Among 9 crystals of space group Imm2, the search looks for a density of 5.672 g/cm³, allowing 0.200 g/cm³. Each candidate is calculated separately with PBE+D3(BJ) in the unnamed plane-wave code.

The following table gives the mean atomic mass of each candidate, known before the search.

<table>
<tr><th>candidate</th><th>mean atomic mass (u)</th></tr>
<tr><td>Li3AgAuCl5</td><td>50</td></tr>
<tr><td>NbWMo2S8</td><td>60</td></tr>
<tr><td>Nb3SnS8</td><td>54</td></tr>
<tr><td>VWMo2S8</td><td>57</td></tr>
<tr><td>AlBN2</td><td>16</td></tr>
<tr><td>W3MoS8</td><td>75</td></tr>
<tr><td>AlB3P4</td><td>23</td></tr>
<tr><td>TaWMo2S8</td><td>68</td></tr>
<tr><td>AlB3P2N2</td><td>19</td></tr>
</table>

For crystals of space group Imm2, earlier results link a higher mean atomic mass to a higher density in most cases. Candidates are chosen with this in mind.

First, AlBN2 is calculated. Result: 2.845 g/cm³. The result falls short of the target. Next comes Li3AgAuCl5, whose mean atomic mass is higher at 50 u. Result: 4.549 g/cm³. A straight line through the two latest results gives a mean atomic mass of about 72 u. W3MoS8 comes nearest with 75 u, and its result is 7.187 g/cm³. By a linear estimate, the target corresponds to a mean atomic mass of about 61 u. Among the remaining crystals, NbWMo2S8 at 60 u is closest. It gives 5.701 g/cm³. The crystal meets the criterion, so no further candidate is needed. Total: four runs.